Data on RbCl (CsCl type): biaxial strain in the (111) plane and the resulting band gap

The question is which biaxial strain in the (111) plane gives RbCl (CsCl type) a band gap of 4.63 eV, within 0.01 eV. It is answered by calculations with PBE, carried out in VASP 6.6.1. Calculations are available only at the following settings: 0, +1, +2 and +3 %.

Starting at +2 %, the result is 4.67 eV. The value is too high. As a single run gives no direction, a second is made at +3 %, giving 4.63 eV. As this falls within the tolerance, the search is complete.